We want to find the pressure at which the minimum direct gap of AsI3 (R-3) reaches 2.118 eV, within 0.020 eV. To answer this, we run r2SCAN+D3(BJ) calculations in GPAW 26.7.0. Only the following settings can be computed: 0, 1, 2 and 4 GPa.

A first run at 0 GPa gives a value of 2.426 eV. Too high at the first, end-of-range setting. That leaves settings on one side only. The next, 1 GPa, gives 2.186 eV. We moved in the right direction but did not go far enough. The next run is at 2 GPa, further on, and gives 2.113 eV. With this, the target of 2.118 eV is met within the tolerance, and we stop.